**Reaching a chosen mean nearest-neighbour distance in Ti2NbWO8 (Immm) by adjusting strain along [100] under uniaxial stress**

Our aim is to tune the strain along [100] under uniaxial stress until the mean nearest-neighbour distance of Ti2NbWO8 (Immm) equals 1.982 Å within 0.001 Å, with every step computed using vdW-DF-cx in SIESTA. For this question we are restricted to runs at 0, +1.5, +3 and +4.5 %.

Starting at 0 %, we obtain 1.976 Å.

The result up to this point is too low. It is known that stretching a crystal usually moves its atoms apart, so the setting has to be shifted accordingly, and with +3 % the calculation gives 1.982 Å.

The result is close enough to the target value of 1.982 Å to fall within the tolerance, and the search is complete after two runs.